Finding the biaxial strain in the (001) plane that gives AlSb (zinc blende) the wanted mean nearest-neighbour distance

We want to find the biaxial strain in the (001) plane that brings the mean nearest-neighbour distance of AlSb (zinc blende) to 2.714 Å, within 0.002 Å. The mean nearest-neighbour distance is calculated with PBE+SOC, using VASP 6.6.1. Calculations can be run only at the following settings: 0, +1.5, +3 and +4.5 %.

The search begins at +4.5 %. The result is 2.743 Å. The value so far is too high. Since stretching a crystal usually moves its atoms apart, the next run moves to +3 %, which gives 2.728 Å. A straight line through the last two runs reaches the target at about +1.6 %. The nearest available setting is +1.5 %, which gives 2.714 Å. That result is close enough to 2.714 Å, and the search stops.